I searched 11 crystals that contain lead for a formation energy of -0.45 eV/atom within 0.08 eV/atom. The formation energy of each candidate was computed individually with PBEsol in Quantum ESPRESSO. The volume per atom of each candidate is known from earlier calculations and is listed in the following table.

```
candidate	volume per atom (Å³)
ZrTiPb2O6 (Fm-3m)	13.03
HfSnPb2O6 (P4/mmm)	13.71
CaTa3Pb2O9 (P4/mmm)	13.01
SrCaPb2O6 (P4/mmm)	14.89
ScPb2PS6 (Fm-3m)	20.44
GePbTeSe (R3m)	27.23
CoHgPb2O4 (P4/mmm)	16.17
GePb3Se4 (P4/mmm)	26.75
SnPbSeO2 (P4/mmm)	18.05
Cs2GePbCl6 (Fm-3m)	31.67
Sn4PbTe5 (I4/mmm)	31.45
```

Earlier results show a tendency among crystals that contain lead: a larger volume per atom mostly goes with a higher formation energy. This served as a guide for the choice.

I began with CoHgPb2O4, which gave -0.81 eV/atom. To bring the value up, I chose ScPb2PS6, whose volume per atom is larger at 20.44 Å³. Its result was -0.48 eV/atom. This crystal is the one that was sought, and the search ended after two runs.